## Looking through crystals that contain arsenic for a set value of minimum direct gap

Our target is a minimum direct gap of 0.22 eV, within 0.05 eV, among 10 crystals that contain arsenic. The minimum direct gap is calculated one crystal at a time with PBE+D3(BJ) in GPAW. The structures used here had already been relaxed with PBEsol. The mean atomic mass is already known for every candidate, as listed below.

```
candidate,mean atomic mass (u)
Ga3AsP2 (P3m1),57.7
CaGa2As2 (P2_1/c),65.9
Al5GaAs6 (P3m1),54.5
Mg2AsI (R3m),62.6
Na6AsPSe4S4 (P1),43.0
Ga4In2AsP5 (Cm),61.5
Al5As2P3 (Cm),37.8
Ga2AsP (Cm),61.3
Al3As2P (P3m1),43.6
AlGa2In3As6 (P-4m2),80.0
```

Earlier results give a guide for crystals that contain arsenic: when the mean atomic mass is higher, the minimum direct gap is mostly smaller.

The first candidate, CaGa2As2, comes out at 1.19 eV. The value is too high. Going to a higher mean atomic mass, the next candidate is AlGa2In3As6 at 80.0 u, giving 0.19 eV. So this is the crystal we wanted, and the search ends here.